To find the biaxial strain in its plane at which Al4TeSe2S (single layer) attains a mean nearest-neighbour distance of 2.426 Å, within 0.003 Å, we performed a series of LDA calculations with VASP. Since runs are possible only at 0, +1.5, +3 and +6 %, the answer is restricted to these values.

We began at 0 %, where the calculation yields 2.413 Å. It is known that stretching a crystal usually moves its atoms apart. As the current result was too low, this pointed to +3 % as the next setting, and the run there gave 2.442 Å.

Drawing a straight line through the last two points suggests that the target is reached at roughly +1.3 %. At the nearest available setting, +1.5 %, the calculation yields 2.427 Å. This is close enough to the target of 2.426 Å to fall within the tolerance, which ended the search.